Finding the biaxial strain in the (100) plane that gives W4Te3Se5 (Cm) a wanted effective hole mass

At which biaxial strain in the (100) plane does W4Te3Se5 (Cm) have an effective hole mass of 0.808 mₑ, within 0.008 mₑ? To find out, we run rev-vdW-DF2 calculations in CP2K 2026.2 at several settings. Before these calculations, the structures were relaxed with PBE+D3(BJ), which is not the method used for the values themselves. Calculations are available only at 0, +0.8, +1.6 and +2.4 %, so the answer has to be chosen from among these settings.

The search opens with a run at 0 %, which gives 0.930 mₑ. We started at one end of the available settings, and the value there is too high. Only the settings on the opposite side can help, so the next run uses +1.6 % and yields 0.830 mₑ. The direction was right, but the step was too small. Going on to +2.4 % yields 0.792 mₑ. Although 0.808 mₑ falls between the results for the neighbouring settings +1.6 % and +2.4 %, neither of them comes within the tolerance, so the search ends without a match. Of the two, +2.4 % comes closest with 0.792 mₑ, and interpolating linearly between them puts the target near +2.06 %.

Each run mentioned above appears once in the table that follows, in the order it was done.

```
strain (%)	hole mass (mₑ)
0	0.930
1.6	0.830
2.4	0.792
```